### Choosing from crystals of space group P3m1 by minimum direct gap

Which of 16 crystals of space group P3m1 has a minimum direct gap of 1.1 eV, within 0.2 eV? I calculated the minimum direct gap for one candidate at a time, using HSE06@PBE in GPAW 26.7.0. The crystal structures had been relaxed with r2SCAN before these calculations.

The candidates and their known mean atomic masses are as follows.

```
candidate    mean atomic mass (u)
Al2InBN4                     29.5
Si3GeO8                      23.7
AlGa3Sb4                     90.4
Zn2TeS                       72.6
MgZn5O6                      37.3
BaGaGeH                      70.2
Al2Ga3InP6                   47.0
Zn3Cd2HgS6                   67.8
Cd3Pb3SeS5                   99.8
Al5BN6                       19.1
Si7SnC8                      25.7
GaB2PN2                      25.1
AlGaBN3                      24.9
SiGe                         50.4
LuYO3                        62.4
MgZn8CdSe10                  72.5
```

In earlier results for crystals of space group P3m1, the minimum direct gap was mostly smaller where the mean atomic mass was higher. I took this as the guide for the search.

The search begins with Si3GeO8, whose minimum direct gap is 6.7 eV. Too high. I moved to a higher mean atomic mass with AlGa3Sb4 (90.4 u), which gives 0.7 eV. The result is below the target, so I took Zn2TeS, with a lower mean atomic mass of 72.6 u. It gives 1.2 eV. So this crystal is the one that was wanted, and no further candidates need to be checked.